Calculations with PBEsol in Quantum ESPRESSO search 16 crystals that contain iron for a density of states near the Fermi level of 1.385 states/eV per atom, within 0.040 states/eV per atom. One candidate is calculated at a time.

The mean atomic mass is already available for each candidate. It is shown in the table.

| candidate | mean atomic mass (u) |
|---|---|
| Fe2NiPd (P3m1) | 69.2 |
| SrTiFe2O6 (R32) | 34.3 |
| Fe3RhN (Pm-3m) | 56.9 |
| Fe3Co3Ni2 (Pmmm) | 57.7 |
| FeAs (zinc blende) | 65.4 |
| FeCo6 (R-3m) | 58.5 |
| Fe2SiGe (P2_1) | 53.1 |
| KLaTaFeO6 (F-43m) | 51.1 |
| CrFeSi2 (P2_1) | 41.0 |
| FeNi3 (P2/m) | 58.0 |
| FeNi4Pt (P3m1) | 80.9 |
| Fe2CoRh (Cmmm) | 68.4 |
| FeCo8Ni (P3m1) | 58.6 |
| Fe2Co2NiPt (Amm2) | 80.6 |
| FeTe (rock salt) | 91.7 |
| YFeO3 (cubic perovskite) | 38.5 |

Among crystals that contain iron, a higher mean atomic mass mostly goes with a higher density of states near the Fermi level, according to earlier results. The search made use of this. The first candidate is Fe2NiPd. Its density of states near the Fermi level is 0.963 states/eV per atom. The result is too low. The next crystal, FeNi4Pt, has a higher mean atomic mass of 80.9 u. It yields 1.392 states/eV per atom. The crystal meets the condition. The search took two runs.